At what share of K replaced by Na does the lattice parameter a of K2Se (antifluorite) equal 7.196 Å to within 0.030 Å? This is determined by SevenNet-l3i5+D3(BJ) calculations in SevenNet 0.13.0. The set of permitted settings is restricted to 0, 25, 50 and 75 %.

Starting at 25 %, the result is 7.408 Å.

The value exceeds the target, and the direction of the dependence is not yet known. A second run at 50 % gives 7.215 Å. The tolerance is met, and no further runs are needed. The search took two runs.